The task in this entry is to find the biaxial strain in the (001) plane at which the in-plane stress of NiWO4 (P2/c) comes to 3.9 GPa, with a tolerance of 0.4 GPa. I use PBE in VASP 6.6.1. Calculations can be done at -1.5, -0.75, +0.75 and +1.5 % and at no other settings.

At +0.75 % the result is 1.9 GPa. The value so far is too low. Since more stretching needs more tensile stress, I move to +1.5 %, which gives 3.7 GPa. This meets the target of 3.9 GPa within the tolerance, so no further run is needed.